This section locates the pressure at which the calculated density of LuTiSeO6 (P312) equals 6.692 g/cm³, within 0.020 g/cm³. All runs use PBE in Quantum ESPRESSO. The accessible settings are restricted to 0, 4, 8 and 12 GPa.

At 0 GPa, the initial calculation yields 6.241 g/cm³. 4 GPa is chosen next because the value is too low and pressure raises the density. This run gives 6.405 g/cm³. The last two results, joined by a straight line, meet the target at roughly 11.0 GPa. At 12 GPa, the nearest setting, the calculation yields 6.701 g/cm³. This value falls inside the tolerance, which concludes the search.